At what strain along [001] under uniaxial stress does the mean nearest-neighbour distance of TiGaCu6 (P4/mmm) come to 2.6165 Å, within 0.0010 Å? To answer this, we carried out PBE calculations with GPAW. The setting can take only the values 0, +0.75, +1.5 and +2.25 %, and no other values were available for the calculations.

The search begins at 0 %, with a result of 2.6092 Å.

Our value is too low. We know that stretching a crystal usually moves its atoms apart, so the next setting to try is +1.5 %, and it yields 2.6188 Å.

With the target between the values at 0 % and +1.5 %, the next setting is +0.75 %, between the two, giving 2.6138 Å.

None of the settings reaches the target of 2.6165 Å within the tolerance. It lies between the results for the neighbours +0.75 % and +1.5 %. Of these, +1.5 % is closer, giving 2.6188 Å, and a straight line between the two results reaches the target at about +1.15 %.